**Screening crystals of space group C2/m that contain bismuth for a given value of formation energy**

Which of 12 crystals of space group C2/m that contain bismuth has a formation energy of -0.310 eV/atom, within 0.060 eV/atom? The formation energy is calculated with PBEsol in GPAW 26.7.0, one candidate at a time.

Earlier calculations give the following mean nearest-neighbour distance for each of the candidates.

```
candidate     mean nearest-neighbour distance (Å)
Ba2BiSbO6                                   2.175
Ag3BiSe4                                    2.661
Bi4PBrO4                                    2.401
Li3Zn2Bi2                                   2.719
Ge3Bi2Te3Se3                                2.824
Li3In2Bi2                                   2.806
Li2LuBiS4                                   2.678
AlRuBi2O6                                   1.982
Li2InBiS4                                   2.637
Au3SnBi2                                    2.858
In2Ag2Au3Bi3                                2.823
In2BiSbSe4                                  2.947
```

The search is guided by earlier results for crystals of space group C2/m that contain bismuth, in which those with a larger mean nearest-neighbour distance mostly also have a higher formation energy.

1. The first result is that of Li2InBiS4: -0.857 eV/atom.
2. The result lies below the target. The next candidate therefore has a larger mean nearest-neighbour distance: Au3SnBi2, at 2.858 Å, which gives 0.022 eV/atom.
3. According to a straight line through the last two results, a mean nearest-neighbour distance of about 2.775 Å should meet the target. The closest of the remaining crystals is Li3In2Bi2, with 2.806 Å, which gives -0.205 eV/atom.
4. The result lies above the target. The next candidate therefore has a smaller mean nearest-neighbour distance: Li3Zn2Bi2, at 2.719 Å, which gives -0.295 eV/atom.

This result, -0.295 eV/atom for Li3Zn2Bi2, lies within the tolerance, and the search ends after four runs.